We want to know at what biaxial strain in the (10-10) plane the mean nearest-neighbour distance of ZnCdTeSe (R3m) comes to 2.5659 Å, give or take 0.0020 Å. To find out, we run PBE in GPAW. You can pick from -3.6, -2.4, -1.2 and 0 %, and no other settings are possible for the runs.

We start at 0 % and get 2.5781 Å. We know that stretching a crystal usually moves its atoms apart. With the current value too high, that points towards −2.4 %, and the run there gives 2.5524 Å. From the last two runs, a linear estimate puts the target at roughly −1.1 %. We run at −1.2 %, as close as we can get, and obtain 2.5648 Å. This is within the tolerance of the target, so the search stops here.